# Strain along [010] under uniaxial stress needed to reach a target band gap in HfPtSe2S2 (Pm)

Using G0W0@PBE in ABINIT, we determine at which strain along [010] under uniaxial stress the band gap of HfPtSe2S2 (Pm) comes to 0.945 eV, within 0.007 eV. Before these calculations, the structures had been relaxed with another method, PBE+D3(BJ). The data set covers the settings -3, -2, -1 and 0 % and no others.

A first calculation at 0 % yields 1.089 eV.

The search began at one boundary of the settings, where the value proved too high. Moving to the only side left, it tries -1 % and finds 1.088 eV.

Going on in the same direction, the next calculation is at -3 %. It gives 0.948 eV.

This is close enough to 0.945 eV to stop, after three runs in total.